## Identifying a crystal with a prescribed effective hole mass among crystals of space group P1

The aim is to identify which of 13 crystals of space group P1 has an effective hole mass of 0.861 mₑ, to within 0.090 mₑ. The effective hole mass is calculated with r2SCAN in VASP, one candidate at a time.

The band gap of each candidate is known from earlier calculations and is listed in the following table.

| candidate | band gap (eV) |
|---|---|
| MgZn3Cl8 | 4.978 |
| Mg3ZnSi2Sn2O12 | 2.936 |
| MgZn3Cd4O8 | 0.663 |
| Mg2Zn5CdO8 | 1.539 |
| Mg2AsP7 | 0.668 |
| Pb2BiSb3S6O6 | 0.840 |
| Zn3Cd8HgSe10S2 | 1.088 |
| Sc2TaNbO8 | 3.494 |
| Mg7Zn2CdSe4S6 | 2.764 |
| Cd4SiGe3As4P4 | 0.865 |
| Li2AlGaTeSe3 | 2.679 |
| Hf3TiSe8 | 0.627 |
| Be2SiGeAsP3 | 1.001 |

For crystals of space group P1, previous results suggest that the band gap and the effective hole mass tend to rise together: those with a larger band gap mostly have a larger effective hole mass. This serves as a guide in the present search.

Starting with Zn3Cd8HgSe10S2, the calculated effective hole mass is 0.271 mₑ.

To raise the result, a candidate with a larger band gap is selected, namely Mg2Zn5CdO8 (1.539 eV). It yields 0.805 mₑ.

This crystal is therefore the one that was sought, and the search ends after two runs.